Which share of Ca replaced by Ba gives CaS (rock salt) the Debye temperature I want

At which share of Ca replaced by Ba does the Debye temperature of CaS (rock salt) reach 283 K, within 10 K? I answered this with PBEsol calculations in VASP. I have 0, 25, 50, 75 and 100 % to choose from when setting up runs, and nothing in between.

I began with 50 % and got 318 K. That is too high, and one run does not show which way to go, so I tried 100 %. It gives 253 K. A straight line through the last two runs reaches the target at about 77 %. The nearest setting available is 75 %, which gives 281 K. This lies within the tolerance, which ends the search after three runs.